I search for the thickness of a film with (11-20) faces that gives Ca2PI (R-3m) a band gap of 1.78 eV (tolerance 0.01 eV), calculating with r2SCAN in VASP 6.6.1. I can only run the calculations at 4.3, 8.6, 12.9 and 17.2 Å.

The first setting I try is 8.6 Å. Result: 1.89 eV.

The value is above the target, but one point is not enough to know which way to go. At 12.9 Å I get 1.79 eV. The result matches the target of 1.78 eV closely enough, so I end the search.